Sought is a crystal among 9 crystals that contain bismuth whose minimum direct gap is 0.6 eV (within 0.1 eV). Candidates are calculated one after the other with TASK, using GPAW. All structures had been relaxed beforehand, with HSE06.

The mean atomic mass is already known for each candidate and is listed below.

| candidate | structure | mean atomic mass (u) |
|---|---|---|
| Cs2AgBiBr6 | Fm-3m | 106 |
| CuBiS2 | I-42d | 84 |
| Ba4BiPO | I4mm | 115 |
| Ge2Bi2Te5 | Cm | 133 |
| Ba2TaBiO6 | R-3 | 76 |
| BiVO4 | I4_1/amd | 54 |
| Ba4BiPSe | I4mm | 124 |
| Ba4BiPS | I4mm | 117 |
| NbBiO4 | P2/c | 61 |

Previous calculations on crystals that contain bismuth mostly show a smaller minimum direct gap for those with a higher mean atomic mass. The search was guided accordingly.

1. Ba4BiPO is calculated first, and its minimum direct gap comes out as 1.6 eV.
2. With the result above the target, Ge2Bi2Te5 is calculated next, as its mean atomic mass of 133 u is higher. This yields 0.6 eV.

This crystal is therefore the one that was sought, and the search ends after two runs.